Biaxial strain in the (001) plane required for a target band gap in SiGe2SnO8 (P-1)

The question was at which biaxial strain in the (001) plane the band gap of SiGe2SnO8 (P-1) reached 1.943 eV, within 0.020 eV. It was answered with PBEsol calculations in the unnamed plane-wave code. Runs were available for -1, 0, +1 and +2 %, and only for these.

Starting at 0 %, the calculation returned 1.798 eV. Too low so far. The direction could not be told from one run, so a run at -1 % was added, which gave 1.931 eV. With this the target of 1.943 eV was met within the tolerance, and the search stopped.